Finding the strain along [1-100] under uniaxial stress at which Mg3H4O5 (P-3m1) reaches a target minimum direct gap

The task is to find the strain along [1-100] under uniaxial stress at which Mg3H4O5 (P-3m1) has a minimum direct gap of 4.919 eV, to within 0.002 eV. Each run uses r2SCAN+D3(BJ) in VASP. Runs can only be done at -2, -1, 0, +1 and +2 %. Nothing in between is available.

At 0 %, the first calculation yields 4.906 eV. The first value lies below the target. Which way to move is not yet known, so a second run follows at +2 %, with 4.789 eV. The value moved away from the target. Turning to the other side, at -2 %, gives 4.925 eV. Since the results at -2 % and 0 % bracket the target, we try -1 %, which lies in between, and obtain 4.919 eV. The run at -1 % gives 4.919 eV, which meets the target, after four runs in total.

For reference, the runs are collected here in the order in which they were carried out.

| strain (%) | minimum direct gap (eV) |
|---|---|
| 0 | 4.906 |
| 2 | 4.789 |
| -2 | 4.925 |
| -1 | 4.919 |